We're looking through 12 crystals that contain indium for an elastic constant C13 of 127.66 GPa, with a tolerance of 4.00 GPa. The elastic constant C13 of each candidate is calculated with PBE in CP2K as we go.

Earlier calculations have the volume per atom for all the candidates, listed below.

```
candidate  structure  volume per atom (Å³)
Ti2InS4I      P4/mmm                 27.22
GaInP2         P-4m2                 23.76
CsInPb2F6         R3                 23.05
GaInN2         P-4m2                 13.98
YAl2InN4       P-42m                 13.72
Al2GaInN4      P-4m2                 12.21
GaInAs2        P-4m2                 26.84
InSb        wurtzite                 36.84
YGa2InN4       P-42m                 14.49
InAlSb2          R3m                 33.51
LiInS2          P3m1                 23.69
LuGa2InO6      P-3m1                 12.27
```

Going by earlier results for crystals that contain indium, those whose volume per atom is larger mostly have an elastic constant C13 that is lower. That steers the next pick. Starting with YAl2InN4, we get an elastic constant C13 of 119.69 GPa. Below the target. Next is LuGa2InO6, whose volume per atom is smaller at 12.27 Å³, giving 126.72 GPa. So this is the crystal we were looking for.